### The formation energy of crystals of space group P3_121 that contain oxygen: a search for a given value

Of 9 crystals of space group P3_121 that contain oxygen, the aim was to identify one with a formation energy of −1.0622 eV/atom, to within 0.0300 eV/atom. The formation energy was obtained with SevenNet-0 in SevenNet, candidate by candidate.

The mean atomic mass of each candidate was already known and is listed in the following table.

\begin{tabular}{lr}
\hline
candidate & mean atomic mass (u) \\
\hline
GaSbO4 & 42.58 \\
SiO2 & 20.03 \\
AlSbO4 & 35.46 \\
AlAsO4 & 27.65 \\
BAsO4 & 24.95 \\
SnO2 & 50.24 \\
GaPO4 & 27.45 \\
GaAsO4 & 34.77 \\
GaBiO4 & 57.12 \\
\hline
\end{tabular}

For crystals of space group P3_121 that contain oxygen, a higher mean atomic mass had mostly coincided with a higher formation energy in earlier results, so candidates were selected with this in mind. The calculation for GaPO4, the first candidate, gave −2.1611 eV/atom. Since the result was too low, the next candidate was chosen with a higher mean atomic mass. This was SnO2 (50.24 u), which gave −1.3679 eV/atom. As the result lay below the target, GaBiO4 was taken next for its higher mean atomic mass of 57.12 u, and it gave −1.0486 eV/atom. This was the crystal that had been sought, and the search ended there.